## The density of Al2GaIn4P7 (R3m) as a function of pressure

The question is at which pressure the density of Al2GaIn4P7 (R3m) reaches 3.89 g/cm³, within 0.01 g/cm³. Calculations with PBE in SIESTA 5.4.2 answer it. Calculations are available only at 0, 0.5, 1 and 2 GPa, so the answer must be chosen from these settings.

Starting at 1 GPa gives 3.95 g/cm³. It is known that pressure raises the density. The present value is too high, so the search moves to 0 GPa and obtains 3.89 g/cm³. The target of 3.89 g/cm³ is thereby reached within the tolerance, after two runs in total.